# Steering the mean nearest-neighbour distance of Al4GaAs5 (I-4) with the thickness of a film with (100) faces

At what thickness of a film with (100) faces does the mean nearest-neighbour distance of Al4GaAs5 (I-4) reach 2.459 Å, within 0.002 Å? Calculations with PET-MAD-S 1.6+D3(BJ) in UPET 0.3.1 answer the question. Runs were possible at a fixed set of values, namely 4.5, 9, 13.5 and 18 Å.

A first run at 18 Å returns 2.454 Å.

Starting at one end of the range gave a value below the target. The search can now only go in one direction. It continues with 13.5 Å. The result there is 2.458 Å.

This result is close enough to the target of 2.459 Å. The search is over after two runs.